Finding the biaxial strain in the (001) plane that gives YSc5N6 (Pmmm) a chosen volume per atom

For YSc5N6 (Pmmm), we search for the biaxial strain in the (001) plane that brings the volume per atom to 11.499 Å³ within 0.030 Å³. Each run is an r2SCAN calculation in VASP. Keep in mind that calculations can be run only at -3, -2, -1 and 0 %, so the answer has to be one of these settings.

A first run at 0 % yields 12.023 Å³.
The result so far is too high, and stretching a crystal usually gives it more volume. On that basis the search continues with −1 %, which returns 11.839 Å³.
Following a straight line through the last two runs leads to roughly −2.8 %. The closest available setting, −3 %, yields 11.485 Å³.
That is close enough to the target of 11.499 Å³, and the search stops after three runs.